### Crystals of space group R-3m screened for a given bulk modulus

Which of 12 crystals of space group R-3m has a bulk modulus of 47 GPa, within 4 GPa? Candidates were calculated one at a time with PBEsol in VASP 6.6.1.

For each candidate the volume per atom was known from earlier calculations, as listed in the following table.

| candidate | volume per atom (Å³) |
|---|---|
| NaSbO2 | 14.2 |
| RbScS2 | 23.5 |
| SrSn2As2 | 27.1 |
| InAuO2 | 14.7 |
| Bi4Te3 | 33.7 |
| Mg4AlIn3 | 22.1 |
| Sr2PBr | 30.8 |
| ScAuO2 | 13.6 |
| LiBiSe2 | 23.4 |
| Sc2AsSe | 19.9 |
| K4CdP2 | 35.1 |
| SnPb4Se3S2 | 26.9 |

Previous results for crystals of space group R-3m indicated that the bulk modulus mostly fell as the volume per atom rose, those with a larger volume per atom having a lower bulk modulus. The search followed this.

1. For SnPb4Se3S2, the first candidate, the bulk modulus came out as 56 GPa.
2. Being too high, the result pointed to a larger volume per atom. SrSn2As2 (27.1 Å³) was calculated next and gave 48 GPa.

This crystal met the target within the tolerance, so the search ended here.